The task is to find, among 12 sheets that contain selenium, a crystal with a minimum direct gap of 0.96 eV, within 0.05 eV. Candidates are calculated one after another with PBE+D3(BJ) in GPAW. Values of the mean nearest-neighbour distance from earlier calculations are available for all candidates and are listed below.

<table>
<tr><th>candidate</th><th>form</th><th>mean nearest-neighbour distance (Å)</th></tr>
<tr><td>ZrHf2Se2S4</td><td>2 layers</td><td>2.57</td></tr>
<tr><td>SnSe2</td><td>turned 180°, Se over Se</td><td>2.72</td></tr>
<tr><td>NaSbTeSe</td><td>2 layers</td><td>2.76</td></tr>
<tr><td>Ga2TeSe</td><td>turned 180°, Se over a hollow</td><td>2.52</td></tr>
<tr><td>ZrTeSe</td><td>3 layers</td><td>2.75</td></tr>
<tr><td>ZrSnSe3S</td><td>2 layers</td><td>2.63</td></tr>
<tr><td>Ga2SeS</td><td>parallel, S over Ga</td><td>2.42</td></tr>
<tr><td>SnSeS</td><td>parallel, Se over Se</td><td>2.64</td></tr>
<tr><td>W4Se3S5</td><td>single layer</td><td>2.44</td></tr>
<tr><td>BiSbTe2Se</td><td>turned 180°, Te over Sb</td><td>3.01</td></tr>
<tr><td>GeSn3Se4S4</td><td>single layer</td><td>2.56</td></tr>
<tr><td>GaIn5Se5S</td><td>2 layers</td><td>2.58</td></tr>
</table>

For sheets that contain selenium, earlier results indicate that a larger mean nearest-neighbour distance mostly goes with a smaller minimum direct gap, and the choice of candidates is guided by this. Starting with BiSbTe2Se, the minimum direct gap is found to be 0.55 eV. Since the value lies below the target, NaSbTeSe follows, with its smaller mean nearest-neighbour distance of 2.76 Å. It yields 0.22 eV. The calculation for NaSbTeSe does not follow the rule of thumb, since it moved away from the target. The mean nearest-neighbour distance alone is therefore not decisive, and the search continues. Since the value lies below the target, Ga2TeSe follows, with its smaller mean nearest-neighbour distance of 2.52 Å. It yields 0.99 eV. This agrees with the target of 0.96 eV within the tolerance, which identifies the crystal sought after three runs.